Worked exercise: using PBEsol in VASP 6.6.1, determine the share of Pt replaced by Ir for which the lattice parameter c of CoPt (P4/mmm) equals 3.6654 Å to within 0.0020 Å. We are restricted to the settings 0, 6.25, 12.5 and 25 %, since runs are possible at these and at no others.

The opening run is made at 25 %, and it returns 3.6247 Å. With the first run made at a limit of the range and its value too low, settings on only one side are left for consideration. 12.5 % is selected next. The result is 3.6495 Å. From a linear estimate, about 4.5 % should hit the target. The closest available setting is 6.25 %, and its result is 3.6590 Å. Drawing a straight line through the two most recent results, we expect the target near 2.0 %. We therefore run at 0 %, the closest setting to hand, and obtain 3.6648 Å. This is within the tolerance, so the search stops here.

The table that follows lists each run in turn, in the order in which it was made.

```
share replaced (%)   c (Å)
25                  3.6247
12.5                3.6495
6.25                3.6590
0                   3.6648
```